We look for the biaxial strain in the (10-10) plane at which the volume per atom of Zn2Al2O5 (P6_3/mmc) reaches 9.92 Å³, within 0.01 Å³, and answer this with rigid-ion Morse calculations in LAMMPS. We restrict the search to -3, -2, -1 and 0 %, since the setup allows runs at these settings only.

The first result is 10.05 Å³, at 0 %. The last run leaves the value too high. It is known that stretching a crystal usually gives it more volume. Accordingly, the next run takes -1 %, giving 9.99 Å³. The last two runs define a straight line that meets the target at roughly -2.2 %. We take -2 %, the nearest available setting, and obtain 9.93 Å³. That meets the tolerance, and the search for 9.92 Å³ ends here.